Finding the pressure at which Sr2AlBiO6 (Fm-3m) reaches a set band gap

For Sr2AlBiO6 (Fm-3m), the pressure is sought that brings the band gap to 2.501 eV, within 0.030 eV, using HSE06@PBE calculations in GPAW 26.7.0. Structures come from a prior relaxation with r2SCAN. No setting other than 0, 3, 6 and 9 GPa can be run.

Run one, at 0 GPa: 1.937 eV.
Starting from an end of the range gave a value that was too low. All remaining settings lie on one side, and 3 GPa is next. The result is 2.137 eV.
Drawing a straight line through the last two points puts the target near 8.5 GPa. At 9 GPa, the nearest available setting, the value is 2.512 eV.
The value falls within the tolerance, and no further runs are needed.